This section searches 13 crystals with the fluorite structure for a mean nearest-neighbour distance of 2.771 Å within 0.030 Å. Each candidate is calculated in turn with LDA in VASP. The table below lists the known mean atomic mass of every candidate.

| candidate | mean atomic mass (u) |
|---|---|
| HgF2 | 79.5 |
| GeO2 | 34.9 |
| SiO2 | 20.0 |
| AgSn2 | 115.1 |
| ZrO2 | 41.1 |
| GeF2 | 36.9 |
| ZrH2 | 31.1 |
| CoCu2 | 62.0 |
| RhSn2 | 113.4 |
| TiO2 | 26.6 |
| SnO2 | 50.2 |
| PdSn2 | 114.6 |
| HfSe2 | 112.1 |

The choice follows a trend from earlier results for crystals with the fluorite structure: where the mean atomic mass is higher, the mean nearest-neighbour distance is mostly larger as well.

For the first candidate, GeF2, the calculation yields 2.329 Å.

The value falls short of the target, so we move to HgF2, whose mean atomic mass of 79.5 u is higher. It gives 2.369 Å.

This is too low, so we turn to a crystal with a higher mean atomic mass: AgSn2, with 115.1 u, which gives 2.865 Å.

Drawing a straight line through the two latest results, we expect the target at a mean atomic mass of about 108.4 u. We take HfSe2, at 112.1 u the closest left, and obtain 2.780 Å.

This crystal is the one the search looks for, so it ends here.